### Search among films that contain iridium for a target density of states near the Fermi level

Using PBEsol in VASP 6.6.1, calculate the density of states near the Fermi level of 12 films that contain iridium one by one until one comes to 1.4 states/eV per atom within 0.1 states/eV per atom. The candidates and their mean nearest-neighbour distances, known from earlier runs:

| candidate | crystal structure | film | mean nearest-neighbour distance (Å) |
|---|---|---|---|
| IrRu3(100) | Imm2 | 8.1 Å | 2.57 |
| IrCS4(010) | P2_1/c | 8.5 Å | 1.87 |
| Ti2AlCo2Ir(010) | Amm2 | 7.5 Å | 2.42 |
| PtIr(11-20) | R-3m | 5.5 Å | 2.57 |
| PdIr(10-11) | R-3m | 9.4 Å | 2.64 |
| Al3Ir(11-20) | R-3m | 8.6 Å | 2.57 |
| Al2CoIr(110) | P4/mmm | 4.1 Å | 2.46 |
| TiIrO4(100) | Cmmm | 6.4 Å | 1.90 |
| IrWO5(010) | Amm2 | 5.9 Å | 1.88 |
| PtIrSiGe(010) | P2_1/m | 5.4 Å | 2.38 |
| IrRu(10-10) | P-3m1 | 7.0 Å | 2.59 |
| AgIrGe2(100) | Pmn2_1 | 7.4 Å | 2.46 |

For films that contain iridium, a larger mean nearest-neighbour distance has mostly gone with a higher density of states near the Fermi level in earlier results. This guides the choice here.

Started with PtIrSiGe(010). Its density of states near the Fermi level comes out at 0.5 states/eV per atom. Too low, so next a crystal with a larger mean nearest-neighbour distance: PdIr(10-11) (mean nearest-neighbour distance 2.64 Å), which gives 1.3 states/eV per atom. Match found: this is the crystal that was looked for. Search closed.